The target is a longitudinal speed of sound of 3.86 km/s, within 0.10 km/s, among 13 crystals of space group P1. Each candidate is calculated in turn with MACE-MPA-0, using MACE 0.3.16.

Known values of the volume per atom from earlier calculations are collected for all candidates here.

| candidate | volume per atom (Å³) |
|---|---|
| LuTaO4 | 12.79 |
| NiPd5Sn8 | 20.76 |
| TiV7O16 | 10.87 |
| Sc7Ga5Ge6O30 | 12.43 |
| MnReSb8 | 26.71 |
| Zn12Te10SeS | 28.40 |
| Ga5SbAs2N2 | 19.15 |
| Rb3KSn2I12 | 45.98 |
| CoCu2Ag2Rh3 | 14.30 |
| Ta3NbV2N3 | 12.69 |
| Ru2Os2GeSn3 | 16.71 |
| Na4MgZnSi2O8 | 13.17 |
| HfSi2SnO8 | 19.33 |

Earlier results for crystals of space group P1 show that those with a larger volume per atom mostly have a lower longitudinal speed of sound. This guides the choice among the candidates.

The first candidate is CoCu2Ag2Rh3, with a longitudinal speed of sound of 4.56 km/s.

Since the result exceeds the target, Ga5SbAs2N2 follows, its volume per atom being larger at 19.15 Å³. The result is 4.18 km/s.

The last two points, taken on a straight line, suggest a volume per atom of about 23.23 Å³. The best remaining match is NiPd5Sn8, with 20.76 Å³, and its result is 3.79 km/s.

Here the crystal that was looked for is found, and no further candidates are needed.